This search goes through 11 films that contain nitrogen one at a time, calculating the work function with LDA in CP2K, until one reaches 3.24 eV within 0.10 eV.

The mean nearest-neighbour distance of each candidate is already known from earlier calculations:

\begin{tabular}{lrrr}
\hline
candidate & crystal structure & film & mean nearest-neighbour distance (Å) \\
\hline
YSc2N3(010) & Immm & 9.3 Å & 2.1974 \\
ScTiN2(010) & Pmmn & 8.8 Å & 2.0681 \\
VMoN2(10-10) & P-3m1 & 9.7 Å & 2.0114 \\
Al3B2N5(001) & – & 10 Å, B at the surface & 1.7568 \\
Ti2N(001) & I4\_1/amd & 8.9 Å & 2.0255 \\
Ca2ZnN2(100) & I4/mmm & 5.3 Å & 1.9886 \\
Ag3NO3(010) & – & 9 Å, N at the surface & 2.0008 \\
Y2Sc3N5(001) & – & 11 Å, Y at the surface & 2.2036 \\
TiN(001) & rock salt & 6.3 Å & 2.0274 \\
CdCN2(10-10) & R-3m & 5.1 Å & 1.4505 \\
ScN(001) & – & 11 Å, Sc at the surface & 2.1462 \\
\hline
\end{tabular}

Earlier results for films that contain nitrogen suggest that the work function is mostly smaller where the mean nearest-neighbour distance is larger, and the search uses this as a guide. We began with Ti2N(001), which gives 3.77 eV. Too high. A larger mean nearest-neighbour distance should help, so ScTiN2(010) (2.0681 Å) comes next, giving 2.99 eV. That is too low, so next is a crystal with a smaller mean nearest-neighbour distance: TiN(001), at 2.0274 Å. It gives 3.24 eV. This crystal matches the target of 3.24 eV, and the search stops.